## Selection of a crystal by effective hole mass from crystals of three elements

This search runs through 10 crystals of three elements one at a time, calculating the effective hole mass with PBE+D2 in Quantum ESPRESSO, until one gives 0.293 mₑ within 0.020 mₑ. The crystal structures were relaxed beforehand with PBE.

Previous calculations provide the following band gap for the candidates.

```
candidate        band gap (eV)
MgSiAs2 (I-42d)          1.256
Sc3InN4 (Pm-3m)          0.534
Si4SnC5 (P3m1)           0.619
Si4GeC5 (P3m1)           1.486
SiGe5N8 (F-43m)          1.915
ZnSiAs2 (I-42d)          0.873
Al4AsP3 (Amm2)           1.351
CdSiAs2 (I-42d)          0.370
BeSiAs2 (I-42d)          1.054
Al4Sb3As (Amm2)          0.419
```

The choice of the next candidate follows a trend from earlier results for crystals of three elements: where the band gap is larger, the effective hole mass is mostly larger as well. First, MgSiAs2 is calculated. Result: 0.214 mₑ. Since the value is below the target, the search moves to a larger band gap. Si4GeC5, at 1.486 eV, yields 0.565 mₑ. The last two results define a straight line that reaches the target at a band gap of about 1.308 eV. The next candidate, Al4AsP3 (1.351 eV), gives 0.303 mₑ. With 0.303 mₑ, Al4AsP3 meets the target. The search ends after three runs.